**Finding the isotropic strain that gives Ta (bcc) the wanted shortest interatomic distance**

We want to find the isotropic strain that brings the shortest interatomic distance of Ta (bcc) to 2.900 Å, within 0.010 Å. The shortest interatomic distance is calculated with PBEsol, using the unnamed plane-wave code. Only the settings -5.09, -1.83, 0, +2.04 and +3.24 % can be used for the calculations.

A first run at -5.09 % gives 2.698 Å.

With the result too low, the choice of the next setting follows from the fact that stretching the lattice lengthens the bonds. Running -1.83 % gives 2.791 Å.

Drawing a straight line through the last two results gives about +2.0 % for the target. The closest setting that can be run is +2.04 %. It gives 2.900 Å.

The value falls within the tolerance of the target, which completes the search in three runs.